Finding the pressure that gives AlN (wurtzite) a chosen band gap

At which pressure does the band gap of AlN (wurtzite) come to 4.291 eV, within 0.020 eV? We answer this with PBEsol calculations in FLEUR MaX-R8.1. The search is limited to the settings 0, 2.5, 5 and 10 GPa.

A run at 0 GPa comes first. It returns 4.094 eV. An extreme setting was tried first. The value there is too low. Only one direction is left open. Setting 2.5 GPa is run next. It yields 4.195 eV.

A straight line through the last two runs reaches the target at about 4.9 GPa. The nearest available setting is 5 GPa. It gives 4.291 eV. That lies within the tolerance. The search took three runs.

The table lists every run described above, in the order in which it was made.

```
pressure (GPa)  band gap (eV)
0                       4.094
2.5                     4.195
5                       4.291
```